## The net spin moment per atom of CoPdGe (P4/nmm) as a function of thickness of a film with (100) faces

At which thickness of a film with (100) faces does the net spin moment per atom of CoPdGe (P4/nmm) come to 0.324 μB, within 0.010 μB? I answered this with r2SCAN calculations in VASP 6.6.1. All structures come from an earlier relaxation with PBEsol, and I used them as they were. The settings are limited to 3.6, 5.4, 7.1 and 8.9 Å, so any run has to use one of them.

I started at 3.6 Å, which gave 0.550 μB. Starting from the extreme setting gave a result above the target, so there was only one direction left to go. I moved to 7.1 Å, and the result was 0.431 μB. That moved toward the target without reaching it. I continued to 8.9 Å and got 0.331 μB. Since this lies within the tolerance, no further runs were needed. The search took three runs in total.